Which shear strain between [0001] and [1-100] gives FePt (R-3m) the mean nearest-neighbour distance I want

To find the shear strain between [0001] and [1-100] at which the mean nearest-neighbour distance of FePt (R-3m) comes to 2.668 Å, give or take 0.001 Å, I did a series of PBE runs in VASP 6.6.1. I have 0, +1.5, +3 and +4.5 % to choose from when setting up runs, and nothing in between.

The first run, at +3 %, gives 2.678 Å. The value is above the target. To see which direction lowers it, I ran 0 % next and got 2.697 Å.

The linear estimate from the last two points is about +4.6 %. I ran the closest available setting, +4.5 %, and got 2.668 Å. That is within the tolerance, so the search ends here.